TiAl3 (I4/mmm): search over pressure for a target Fermi velocity

Aim of this series: the pressure giving TiAl3 (I4/mmm) a Fermi velocity of 4.751 ×10⁵ m/s within 0.005 ×10⁵ m/s, found from runs with PBE in FLEUR. The crystal structures had been relaxed with PBEsol before these calculations. Runs were possible only at 0, 1.5, 3, 4.5 and 6 GPa.

The first run, at 0 GPa, gave 4.650 ×10⁵ m/s.

The result of the first run, made at an end of the range of settings, was too low. That left only the settings on one side. 1.5 GPa was tried next and gave 4.677 ×10⁵ m/s.

A straight line through the last two runs reached the target at about 5.6 GPa. The nearest available setting was 6 GPa, which gave 4.750 ×10⁵ m/s.

This result was close enough to the target of 4.751 ×10⁵ m/s, within the tolerance, and the search was finished.